### Ir (fcc): finding the pressure that gives a wanted mean nearest-neighbour distance

The question is which pressure gives Ir (fcc) a mean nearest-neighbour distance of 2.7077 Å, within 0.0010 Å. It was answered by calculations with PBE in SIESTA. Bear in mind that we can only look at 0, 4, 8 and 12 GPa, since those are the settings for which runs can be done here.

At 0 GPa, the starting point, the result is 2.7368 Å.

The value so far is too high. Since pressure usually brings the atoms closer together, the next setting to try is 4 GPa, which gives 2.7263 Å.

From the last two runs, a linear estimate places the target at about 11.1 GPa. At 12 GPa, the closest available setting, the result is 2.7071 Å.

This is within the tolerance of the target, so the search stops here after three runs.